This memo reports a search for the strain along [0001] under uniaxial stress at which Nb3AlPtMo3 (R3) has a transverse strain of 0.36 %, to within 0.07 %. All runs use PET-OMAD-S in UPET. Only the following settings can be checked: -2, -1, +1 and +2 %.

The first run, at -2 %, gives 0.68 %.

The value so far is too high. Since a crystal that is stretched in one direction usually shrinks across it, the next run moves to -1 %, which gives 0.34 %.

This lies within tolerance of the target of 0.36 %, and the search ends after two runs.